# The share of Si replaced by Hf at which Si3Ge3N8 (C2) reaches a given volume per atom

Search for the share of Si replaced by Hf that brings the volume per atom of Si3Ge3N8 (C2) to 11.0 Å³, within 0.1 Å³. The values are calculated with PET-MAD-S 1.6+D3(BJ) in UPET 0.3.1. Only the following settings are available: 0, 33.3, 66.7 and 100 %.

At 66.7 %, the first run gives 11.3 Å³.

This is too high. One run does not show the direction. A second run at 33.3 % gives 11.0 Å³. The result is close enough to the target 11.0 Å³. No further run is needed.